For 10 crystals of three elements, the band gap is calculated with PBEsol in Quantum ESPRESSO, candidate by candidate, until one reaches 2.76 eV within 0.10 eV. These calculations start from structures relaxed with another method, LDA. The table below gives the known mean atomic mass for every candidate.

```json
[
  {"candidate": "Mg3ZnS4", "structure": "P3m1", "mean atomic mass (u)": 33.3},
  {"candidate": "ZnCd3S4", "structure": "P-43m", "mean atomic mass (u)": 66.4},
  {"candidate": "KNaH2", "structure": "P4/mmm", "mean atomic mass (u)": 16.0},
  {"candidate": "Fe3Co3Si2", "structure": "R3m", "mean atomic mass (u)": 50.1},
  {"candidate": "ScAlO3", "structure": "R3c", "mean atomic mass (u)": 24.0},
  {"candidate": "ScInN2", "structure": "R-3m", "mean atomic mass (u)": 46.9},
  {"candidate": "AlIn2Sb3", "structure": "P3m1", "mean atomic mass (u)": 103.7},
  {"candidate": "In3AsP2", "structure": "Imm2", "mean atomic mass (u)": 80.2},
  {"candidate": "Ga3InSb4", "structure": "P-43m", "mean atomic mass (u)": 101.4},
  {"candidate": "TaW5N6", "structure": "C2/m", "mean atomic mass (u)": 98.7}
]
```

Among crystals of three elements, a higher mean atomic mass mostly goes with a smaller band gap, according to earlier results. This guides the choice of candidates.

Calculation of ScInN2 comes first and gives 1.85 eV. With the value too low, Mg3ZnS4 follows, with a lower mean atomic mass of 33.3 u. It yields 2.73 eV. This crystal is the one that was looked for, and the search ends after two runs.